## Tuning the longitudinal speed of sound of LiH (rock salt) through the pressure

For LiH (rock salt), the longitudinal speed of sound is to be brought to 12.393 km/s, within 0.100 km/s, by varying the pressure. Calculations with LDA in Quantum ESPRESSO supply the values. Results can be obtained at 0, 5, 10 and 20 GPa, but not at intermediate settings.

Run one is made at 0 GPa and gives 10.959 km/s. A value too low at the extreme setting leaves settings on one side only. Of these, 10 GPa comes next. Its result is 12.424 km/s. With the target at 12.393 km/s, the result falls within the tolerance. The search therefore stops.